We have been working through 14 crystals of space group P3m1 to find one with an effective hole mass of 0.452 mₑ, within 0.020 mₑ, by calculating the effective hole mass of each candidate in turn with HSE06 in the unnamed plane-wave code.

For each of the candidates, the minimum direct gap is available from previous calculations, as shown below.

| candidate | minimum direct gap (eV) |
|---|---|
| MgHfN2 | 4.44 |
| MgCdS2 | 3.02 |
| MgHgS2 | 1.73 |
| AgGaS2 | 2.12 |
| MgZrN2 | 4.18 |
| MgHgTe2 | 1.00 |
| ZrZnN2 | 3.96 |
| AlAgS2 | 2.94 |
| Al2Ga4As3P3 | 1.82 |
| AlIn5As3P3 | 1.09 |
| GaB2SbAs2 | 1.00 |
| HfCdN2 | 2.20 |
| ZrCdN2 | 2.41 |
| Al6SbAs4P | 1.29 |

Among crystals of space group P3m1, a larger minimum direct gap has generally gone together with a larger effective hole mass in earlier results, so the search was steered accordingly.

We began with Al6SbAs4P and obtained an effective hole mass of 0.291 mₑ.

Since the value lay below the target, the next candidate was ZrCdN2, which has a larger minimum direct gap of 2.41 eV, and its calculation returned 0.454 mₑ.

That matches the target of 0.452 mₑ, and the search was complete.